**Matching a desired effective hole mass within crystals that contain gallium**

The aim is to identify, from 8 crystals that contain gallium, a crystal whose effective hole mass equals 0.66 mₑ with a tolerance of 0.02 mₑ. Candidates are calculated one after another with LDA in SIESTA. The crystal structures had previously been relaxed with PBEsol. Previously computed values of the band gap are collected for all candidates in the following table.

```
candidate  structure  band gap (eV)
Al2GaBN4          Cm           3.61
Ga2CdSe4         I-4           1.34
AlGaP2S8          C2           1.70
AlGa2P3         P3m1           1.48
YAl2GaN4        P2/m           0.63
AlGaInAs3       Imm2           0.45
Al2GaBN4       I-42m           3.04
GaAl3N4           Pm           3.72
```

Earlier results for crystals that contain gallium indicate that those with a larger band gap mostly also have a larger effective hole mass, and this trend guides the choice of candidates.

1. YAl2GaN4 is calculated first and gives 0.41 mₑ.
2. As this falls short of the target, a crystal with a larger band gap is chosen next: AlGaP2S8, with 1.70 eV, which gives 0.66 mₑ.

This crystal therefore meets the criterion of 0.66 mₑ, and the search concludes after two runs.